Which pressure gives PbS (rock salt) the width of the top valence band we want?

For PbS (rock salt), which pressure gives a width of the top valence band of 3.34 eV, within 0.04 eV? I find out by running PBE calculations in the unnamed plane-wave code. Runs are available at -2, -1, 0, 0.3, 0.7, 1.5, 3 and 5 GPa and at no other setting.

I begin with 0.3 GPa, which yields 3.20 eV. The value is below the target. With a single run I cannot tell the direction, so I try 5 GPa next and get 3.78 eV. I fit a straight line to the last two runs and read off about 1.43 GPa. The run at 1.5 GPa, the nearest available setting, gives 3.36 eV. The result lies within the tolerance, so I am done after three runs.